### Tuning the density of Rb2CaHfSe4 (C2/m) by strain along [100] under uniaxial stress

Goal: the strain along [100] under uniaxial stress at which the density of Rb2CaHfSe4 (C2/m) reaches 4.94 g/cm³, within 0.01 g/cm³. Calculations use PET-MAD-S 1.6 in UPET. Calculations can be done for 0, +1.2, +2.4 and +3.6 % and for no other settings.

At 0 %, the first calculation gives 5.02 g/cm³. Current value: too high. Since stretching a crystal usually lowers its density, the search moves toward +1.2 %. The run at +1.2 % gives 4.99 g/cm³.

A straight line through the last two runs reaches the target at about +3.2 %. The nearest available setting is +3.6 %. It gives 4.93 g/cm³. The target was 4.94 g/cm³. This result is within the tolerance. No further runs are needed.